# A target band gap among crystals of four elements

To find which of 13 crystals of four elements has a band gap of 4.488 eV within 0.200 eV, we run vdW-DF-cx calculations in SIESTA 5.4.2, one candidate at a time. Before these calculations, all structures were relaxed with r2SCAN. The mean atomic mass is already known for each candidate and is listed below.

| candidate | mean atomic mass (u) |
|---|---|
| ZnCd2SeS2 (I-4m2) | 72.2 |
| CsLaGe2O6 (P4/mmm) | 51.3 |
| AlGaInAs3 (I4mm) | 72.7 |
| Ba2ZrTiO6 (P4/mmm) | 51.0 |
| LuYSi2O7 (C2/c) | 39.3 |
| HfTi2TaSi4 (Pmmm) | 70.9 |
| BaGeH2O4 (I-42d) | 34.5 |
| Mg2Zn3SeS4 (I-4m2) | 45.2 |
| LaYSc2O6 (P4/mmm) | 41.4 |
| Ni3PdSiGe3 (Pm) | 66.1 |
| Mg2Cu2SnSb (Pmn2_1) | 69.4 |
| CdCu2SnTe4 (I-42m) | 108.6 |
| CsLaTi2O6 (P4/mmm) | 46.4 |

Looking at earlier results for crystals of four elements, a higher mean atomic mass usually comes with a smaller band gap. The search makes use of this.

The first candidate is CdCu2SnTe4, with a band gap of 0.000 eV.

Too low, so a lower mean atomic mass is called for. The next choice is CsLaGe2O6, at 51.3 u, and it yields 0.000 eV.

Since the result is below the target, the next candidate should have a lower mean atomic mass. We pick BaGeH2O4 (34.5 u), which gives 4.377 eV.

So this crystal is the one sought, found in three runs.